### Searching lead-doped crystals for a target substitution energy

The aim is to find, among 11 lead-doped crystals, one with a substitution energy of 1.210 eV, within a tolerance of 0.300 eV. The calculations use PBEsol in Quantum ESPRESSO and are done one candidate at a time.

Earlier calculations provide the change in volume per atom for all candidates. They are collected here.

```json
[
  {"candidate": "Ni3Sn", "crystal structure": "P6_3/mmc", "defect": "Pb-doped, cell of 24 atoms", "change in volume (%)": 0.956},
  {"candidate": "Sc2PCl3", "crystal structure": "P4/mmm", "defect": "Pb-doped, cell of 24 atoms", "change in volume (%)": 5.862},
  {"candidate": "YGaN2", "crystal structure": "P-4m2", "defect": "Pb-doped, cell of 32 atoms", "change in volume (%)": 0.376},
  {"candidate": "HfTi3N4", "crystal structure": "R-3m", "defect": "Pb-doped, cell of 32 atoms", "change in volume (%)": 4.637},
  {"candidate": "SrLaGaO4", "crystal structure": "I4mm", "defect": "Pb-doped, cell of 35 atoms", "change in volume (%)": 6.324},
  {"candidate": "AgAuF4", "crystal structure": "I4/mcm", "defect": "Pb-doped, cell of 24 atoms", "change in volume (%)": 2.486},
  {"candidate": "ZrTe", "crystal structure": "NiAs type", "defect": "Pb-doped, cell of 36 atoms", "change in volume (%)": 2.266},
  {"candidate": "TlPt5Si", "crystal structure": "P4/mmm", "defect": "Pb-doped, +2.25% biaxial strain in the (001) plane, cell of 28 atoms", "change in volume (%)": 0.184},
  {"candidate": "ZrTiN2", "crystal structure": "R-3m", "defect": "Pb-doped, cell of 28 atoms", "change in volume (%)": 4.960},
  {"candidate": "CoMoSi", "crystal structure": "half-Heusler", "defect": "Pb-doped, cell of 24 atoms", "change in volume (%)": 2.874},
  {"candidate": "ScInN2", "crystal structure": "P4/mmm", "defect": "Pb-doped, cell of 32 atoms", "change in volume (%)": 2.560}
]
```

We rely on a trend seen in earlier results for lead-doped crystals. Those with a larger change in volume per atom mostly have a higher substitution energy.

First we calculate Pb-doped HfTi3N4, which gives 9.017 eV. The result lies above the target, so the search moves to a smaller change in volume per atom. Pb-doped TlPt5Si, at 0.184 %, gives -0.386 eV. A straight line through the two latest results meets the target at a change in volume per atom of about 0.940 %, so the next candidate is Pb-doped Ni3Sn, at 0.956 %. It yields 1.326 eV. Pb-doped Ni3Sn meets the target with 1.326 eV. The search took three runs.